We now ask at which biaxial strain in the (110) plane the mean nearest-neighbour distance of Ge (diamond) reaches 2.465 Å, to within 0.003 Å, and we answer this with calculations using PBE in VASP. In answering this, we are restricted to the settings at which a run can be made, namely -1.5, 0, +1.5 and +3 %.

The search opens with a run at 0 %, which gives 2.493 Å.

To correct a value that is too high, we use the fact that stretching a crystal usually moves its atoms apart. It points to -1.5 % as the next setting, for which we find 2.466 Å.

Since this is within the tolerance of the target, the search ends at this point.